### Finding the biaxial strain in the (10-10) plane that gives ZnCdTeSe (P3m1) a chosen minimum direct gap

The target is a minimum direct gap of 0.475 eV for ZnCdTeSe (P3m1), within 0.010 eV. The setting to vary is the biaxial strain in the (10-10) plane. Each run uses PBE in VASP. The search is limited to the settings -1.5, 0, +1.5 and +3 %.

First run: at 0 %, the value is 0.623 eV. The value is too high. With one run, the direction is unclear. We add a run at -1.5 %, with result 0.635 eV. The direction was wrong. The next setting is +1.5 %, on the opposite side. It yields 0.480 eV. The result is close enough to 0.475 eV. No further run is needed.